A search over shear strain between [010] and [001] for the wanted band gap of Ga2TeSeS (Cc)

Which shear strain between [010] and [001] brings the band gap of Ga2TeSeS (Cc) to 1.617 eV? We accept anything within 0.007 eV. To find out, we run LDA in GPAW. The geometries were fixed in advance. They had been relaxed with r2SCAN. There are runs at 0, +1.5, +3 and +4.5 %. Those are the only settings we can use.

First try: +1.5 %. That gives 1.729 eV.

The value is above the target. We do not yet know the direction, so the next run is at +4.5 %. That gives 1.617 eV. That is close enough to the target. The search took two runs.